Finding the pressure that gives MnTe (NiAs type) a chosen maximum atomic spin moment

At which pressure does the maximum atomic spin moment of MnTe (NiAs type) reach 4.103 μB, within 0.030 μB? This is answered by calculations with PBE in PySCF. All calculations start from structures that were relaxed earlier with PBEsol. Calculations are available only at the following settings: 0, 2, 4 and 6 GPa.

Run 1 is made at 4 GPa. It gives 3.659 μB. A second run at 2 GPa is needed, as the value is too low and one point alone cannot show which way to go. It yields 3.902 μB. Assuming a straight-line dependence through the last two runs, the target would be met at about 0.3 GPa. At 0 GPa, the nearest available setting, the result is 4.094 μB. The deviation from the target is now within the tolerance. The search therefore ends after three runs.

The following table gathers the runs described so far, listed in the sequence in which they were performed.

\begin{tabular}{lr}
\hline
pressure (GPa) & max. spin moment of an atom (μB) \\
\hline
4 & 3.659 \\
2 & 3.902 \\
0 & 4.094 \\
\hline
\end{tabular}